The question for this entry: at which biaxial strain in the (001) plane does the band gap of V2AuSbO7 (C2) reach 1.69 eV, within 0.01 eV? We answer it with PBEsol calculations in GPAW. Calculations can be done at -1.5, 0, +1.5 and +3 %, and at no other setting.

A first calculation at +1.5 % yields 1.84 eV.

Too high, but one point says nothing about the direction. A second run at +3 % gives 1.90 eV.

Drawing a straight line through the last two points puts the target near -2.3 %. So we go to -1.5 %, which gives 1.69 eV.

That is close enough to 1.69 eV to count, so the search ends after three runs.